Our target is a volume per atom of 12.35 Å³ for LiFeS2O8 (C2/m), with a tolerance of 0.03 Å³. The setting we vary is the biaxial strain in the (100) plane, and each run uses SevenNet-l3i5 in SevenNet. Calculations are available only at the following settings: -1.5, -0.75, 0, +0.75 and +1.5 %.

At 0 %, the first calculation gives 12.21 Å³. So far the result is too low, and stretching a crystal usually gives it more volume. The search therefore moves to +1.5 %, on the side that corrects this, and obtains 12.53 Å³. Fitting a straight line to the last two runs places the target at about +0.66 %. We take +0.75 %, the nearest available setting, which yields 12.37 Å³. This meets the target within the tolerance, and the search is complete after three runs.